Selection of a crystal of prescribed transverse speed of sound from crystals of three elements

Which of 12 crystals of three elements has a transverse speed of sound of 2.2 km/s (tolerance 0.1 km/s)? Candidates are evaluated sequentially with PBEsol in VASP 6.6.1.

Earlier calculations give the mean nearest-neighbour distance of each candidate:

| candidate | structure | mean nearest-neighbour distance (Å) |
|---|---|---|
| Sc2InN3 | P-3m1 | 2.2495 |
| GaIn2N3 | P3m1 | 2.0458 |
| VInO4 | Cmcm | 1.7801 |
| Al2GaF9 | P-3m1 | 1.8126 |
| Sr3CdO4 | Pm-3m | 2.5170 |
| CdPb3S4 | R-3m | 2.8642 |
| KPdF3 | cubic perovskite | 2.2862 |
| Mg2ZrO4 | I-42d | 1.9680 |
| CsK3Au4 | Im-3m | 3.4337 |
| Mg3BiSb | C2/m | 2.8985 |
| Cd2TeSe | R3m | 2.6812 |
| Ni2NCl | P-4m2 | 1.9595 |

Previous results for crystals of three elements establish a tendency for the transverse speed of sound to be lower where the mean nearest-neighbour distance is larger. The search makes use of this.

For Mg3BiSb, the first candidate, the calculated transverse speed of sound is 1.9 km/s.

The last value lies below the target. Moving to a smaller mean nearest-neighbour distance, Cd2TeSe (2.6812 Å) is calculated, and 1.6 km/s is obtained.

For Cd2TeSe, the deviation from the target increased against expectation. Mean nearest-neighbour distance alone does not determine the outcome. As the result falls short of the target, the next candidate has a smaller mean nearest-neighbour distance. This is KPdF3, at 2.2862 Å, which gives 2.2 km/s.

The crystal therefore matches the target of 2.2 km/s within tolerance, after three runs.